## The mean nearest-neighbour distance of crystals that contain scandium and the choice of a candidate

Calculations with PET-OMat-S in UPET are made for one candidate after another, to find which of 12 crystals that contain scandium has a mean nearest-neighbour distance of 1.90 Å within 0.03 Å.

Each candidate's mean atomic mass is known beforehand and given in the table.

```
candidate  structure  mean atomic mass (u)
ScAg       CsCl type                 76.41
Sc2CdTe4         I-4                101.82
ScGaO3          R-3c                 32.54
ScBiO3           R3m                 60.39
Sc4AlInN6         C2                 33.81
Sc5Si3      P6_3/mcm                 38.63
La2ScAlO6         Pm                 44.58
Sc3GeSn        Pm-3m                 65.24
ScMn6Sn6      P6/mmm                 83.60
Sc2Ta2Al3     P6/mmm                 76.11
ScCrInC        P-6m2                 55.95
Y2Sc3AlN6       P3m1                 35.31
```

Among crystals that contain scandium, a higher mean atomic mass has in earlier results mostly gone with a larger mean nearest-neighbour distance. The search makes use of this. The search begins with ScMn6Sn6. Its mean nearest-neighbour distance is calculated as 2.75 Å. This is too high, so a crystal with a lower mean atomic mass is taken next: ScGaO3, whose mean atomic mass is 32.54 u. It gives 1.88 Å. This crystal is the one sought, and the search ends here.